Searching crystals of space group R3m for a chosen maximum zone-centre phonon frequency without LO shift

This page tracks a search among 14 crystals of space group R3m. The goal is a maximum zone-centre phonon frequency without LO shift of 254.8 cm⁻¹, give or take 20.0 cm⁻¹. Candidates are calculated one by one with LDA in SIESTA 5.4.2. The table below shows the mean nearest-neighbour distance for each candidate. These values come from earlier calculations.

```
candidate  mean nearest-neighbour distance (Å)
InSbTe2S                                 2.856
Al2TeSe                                  2.538
MgCdSe2                                  2.564
ZnSiN2                                   1.770
BiSbTe2Se                                3.015
MgHgSe2                                  2.564
MgZnSe2                                  2.452
ScBiTeSe2                                2.776
Al2SeS                                   2.374
InTe                                     2.787
TaSbC2                                   2.082
InS                                      2.518
SiPbAs2                                  2.455
Zn2TeSe                                  2.483
```

Among crystals of space group R3m, a larger mean nearest-neighbour distance mostly goes with a lower maximum zone-centre phonon frequency without LO shift. This comes from earlier results. It helps us pick the next candidate.

The first candidate is TaSbC2. Its maximum zone-centre phonon frequency without LO shift comes out as 743.2 cm⁻¹.

This is too high. So we pick a crystal with a larger mean nearest-neighbour distance: ScBiTeSe2, at 2.776 Å. It gives 246.7 cm⁻¹.

Result: ScBiTeSe2 gives 246.7 cm⁻¹, which meets the target.